**A target band gap among crystals that contain strontium**

For a set of 15 crystals that contain strontium, the task is to find one with a band gap of 4.4 eV, within 0.2 eV. Candidates are calculated one by one with r2SCAN in GPAW. For each candidate, the formation energy was already available from earlier calculations:

```
candidate        structure  formation energy (eV/atom)
Ba3SrCa2Mo2O12       P-4m2                      -2.906
SrCa3Zn2N4            Amm2                      -0.791
SrMgTe2             P4/mmm                      -1.376
Sr3Mn2O8              R-3m                      -2.531
Sr2Au3PdGe4           Ibam                      -0.573
SrHfSb2               R-3m                      -0.933
SrCaHf2O6           P4/mmm                      -3.541
RbSrCO3F             P-6m2                      -2.612
Sr3Sn2O7              Cmcm                      -2.577
Sr2ZrTaO6           P4/mmm                      -3.329
SrTi2PbO6             I4mm                      -2.974
Sr4MgCdSi4O14          P-4                      -3.036
Sr2MgWO6            P4/mcc                      -2.910
Sr2PdS3               Immm                      -1.712
Cs3Sr           Cu3Au type                       0.136
```

The choice was guided by earlier results for crystals that contain strontium, among which those with a higher formation energy mostly have a smaller band gap.

We start with SrCa3Zn2N4, which gives a band gap of 1.0 eV. The result is below the target, so we choose a crystal with a lower formation energy, namely SrTi2PbO6 (-2.974 eV/atom). It gives 2.3 eV. Because this is too low, we move to a lower formation energy and calculate SrCaHf2O6, whose formation energy is -3.541 eV/atom. This gives 4.3 eV. The result matches the target of 4.4 eV within the tolerance, so this crystal is the one sought.